We search 11 crystals that contain strontium for a volume per atom of 41.79 Å³, allowing a tolerance of 0.70 Å³. Each candidate is treated individually with Quantum ESPRESSO at the PBEsol level. Known values of mean atomic mass for the candidates are given below.

```
candidate,structure,mean atomic mass (u)
Sr2GaBiO6,Fm-3m,54.99
SrTi2PbO6,I4mm,48.65
Ba3SrO4,Pm-3m,70.45
SrLa,Cmmm,113.27
Sr2HfPbO6,P4/mmm,65.69
SrMn7O12,Im-3,33.21
BaSrZn2S2O2,Amm2,56.48
Sr2PH,P3m1,51.81
Sr2SeS,R-3m,71.57
Sr2NiWO6,P4/mbm,51.38
SrHfO3,R3m,62.82
```

Among crystals that contain strontium, previous calculations indicate that a higher mean atomic mass generally accompanies a larger volume per atom, and the selection is made accordingly.

1. The initial candidate, BaSrZn2S2O2, returns a volume per atom of 18.04 Å³.
2. The value lies below the target. The next candidate, SrLa, has a higher mean atomic mass of 113.27 u and gives 41.47 Å³.

Its result meets the target of 41.79 Å³, so this is the crystal that was looked for.